For TaNbCo4 (P-6m2), we look for the biaxial strain in the (0001) plane at which the maximum atomic spin moment equals 0.6 μB within a tolerance of 0.1 μB. The answer is found by running PBEsol calculations in GPAW at several settings. The settings available for runs are -1, 0, +1 and +2 %, and each run uses exactly one of them.

The initial run is made at 0 % and gives 0.3 μB. Being too low, this first value calls for a second run to find the direction. At -1 % the result is 0.0 μB. A straight line through the last two runs reaches the target at about +1.0 %. The nearest available setting is +1 %, and the run there gives 0.6 μB. That result lies close enough to the target of 0.6 μB, and no further runs were needed.